## Finding the biaxial strain in the (001) plane at which BaTi2PbO6 (Pmm2) reaches a target band gap

To locate the biaxial strain in the (001) plane at which BaTi2PbO6 (Pmm2) attains a band gap of 1.95 eV within 0.02 eV, we performed PBE calculations in CP2K 2026.2 at several settings. All calculations start from crystal structures that had been relaxed beforehand with PBEsol. The setup permits computations at -3, -1.5, 0, +1.5 and +3 %, and no further settings are included in the series.

At -3 %, the starting point of the search, the result is 2.08 eV. The extreme setting used in the first run produced a value that was too high, which leaves only one side of the range open. The run with -1.5 % follows and gives 2.00 eV.

From a straight line through the last two points, the target should lie at about -0.6 %. The closest setting that can be used is 0 %, which yields 1.96 eV. The target of 1.95 eV is thus met within the tolerance, which concludes the search.